This section determines the strain along [111] under uniaxial stress at which PbTe (rock salt) has a band gap of 0.980 eV, within 0.020 eV, using HSE06 in the unnamed code. For this search, the permitted settings are 0, +1.2, +2.4 and +3.6 % and no others.

With the first setting, 0 %, the value is 1.181 eV. A value that is too high, from a first run at an extreme setting, leaves settings on one side only. Next in line was +1.2 %, which gave 1.080 eV.

A straight line through the last two runs reaches the target at about +2.4 %. The nearest available setting is +2.4 %, which gives 0.968 eV. The target of 0.980 eV is met within the tolerance, and no further runs are needed.